At which share of Ni replaced by Cu does the volume per atom of Ni3O4 (Fd-3m) reach 9.204 Å³, within 0.030 Å³? We answer this with PBEsol calculations in VASP 6.6.1. We can only run the calculations at 0, 16.7, 66.7, 83.3 and 100 %.

Run one is at 100 %. It gives 9.878 Å³. The value from the first run, made at the extreme setting, is too high. With only one direction left, we take 66.7 % next. The result is 9.697 Å³. The last step went the right way but not far enough, so we go further, to 16.7 %. It gives 9.303 Å³. A linear estimate based on the last two runs gives 4 %. Next is 0 %, the closest available setting, with a result of 9.185 Å³. That is within the tolerance, and the search ends after four runs.